Calculations with HSE06 in VASP 6.6.1 are used to identify, among 10 crystals of three elements, a crystal with a minimum direct gap of 1.01 eV, within 0.20 eV. Candidates are taken one at a time. The structures used here had been relaxed previously with a separate method, r2SCAN. The table below lists each candidate together with its mean atomic mass, which is already known.

| candidate | structure | mean atomic mass (u) |
|---|---|---|
| RbZn4As3 | P4/mmm | 71 |
| Hf2N2O | C2/c | 80 |
| SrIn2As2 | P6_3/mmc | 93 |
| Zn5Te4S | R3m | 87 |
| TaVO5 | Pmm2 | 45 |
| LiNbO3 | R3c | 30 |
| Sc2AlN3 | Immm | 26 |
| Mg3SeS2 | Imm2 | 36 |
| CaAl2C2 | P-3m1 | 24 |
| GeBi2Te4 | I-4m2 | 143 |

For crystals of three elements, a higher mean atomic mass has in earlier results usually been accompanied by a smaller minimum direct gap. The next candidate was selected accordingly.

SrIn2As2 is calculated first and gives 0.17 eV. This result is too low, so a crystal with a lower mean atomic mass is taken next: RbZn4As3, with 71 u. It gives 0.72 eV. A straight line through the last two results puts the target at a mean atomic mass of about 59 u. Of the remaining candidates, TaVO5 comes nearest, with 45 u, and gives 2.63 eV. Within the set of candidates, the search produced no match. According to the results and the rule governing the search, a mean atomic mass between 45 u and 71 u would be required. No untried candidate has a value in this interval. The result closest to it was 0.72 eV, for RbZn4As3.